WS2 (2H-MoS2 type): the pressure that gives a wanted shortest interatomic distance

Using the unnamed code and PBE+D3(BJ), we sought the pressure at which the shortest interatomic distance of WS2 (2H-MoS2 type) comes to 2.401 Å, with a tolerance of 0.002 Å. Runs are available only at -2, -1, 0, 1.8, 4.2, 9, 18, 30, 45 and 60 GPa.

The first run, at 0 GPa, gives 2.407 Å. Because pressure usually brings the atoms closer together, a result that is too high points to 18 GPa. That run gives 2.364 Å.

A straight line through the last two runs reaches the target near 2.5 GPa. The nearest available setting, 1.8 GPa, gives 2.402 Å. The target, 2.401 Å, is met within tolerance, and the search ends.